# Screening crystals that contain tin by density

We are looking for a crystal among 11 crystals that contain tin whose density is 5.030 g/cm³, give or take 0.300 g/cm³. Each candidate is calculated separately with PET-OMat-S in UPET. For every candidate, the mean atomic mass is known beforehand and listed here.

\begin{tabular}{lr}
\hline
candidate & mean atomic mass (u) \\
\hline
SnPb4Te4Se (Imm2) & 154 \\
Co2AuSn (P4/mmm) & 108 \\
Ni3Cu3Sn2 (R-3m) & 76 \\
In3Cu2Sn (Amm2) & 98 \\
SiSn11 (Cm) & 111 \\
Si5SnC6 (P3m1) & 28 \\
SnC (Cm) & 65 \\
Cd2SiSnP4 (I-4) & 62 \\
GaPt12GeSn2 (I4/mmm) & 170 \\
Cs2SnPbI6 (P4/m) & 135 \\
SiGe2Sn (I-42d) & 73 \\
\hline
\end{tabular}

For crystals that contain tin, earlier results suggest that the mean atomic mass and the density rise together: a higher mean atomic mass mostly means a higher density. The choice of candidate follows this rule. First we calculate In3Cu2Sn and get 7.606 g/cm³. Too high. We pick SiGe2Sn, whose mean atomic mass is lower at 73 u, and obtain 4.753 g/cm³. With this result, the crystal we were after has been found.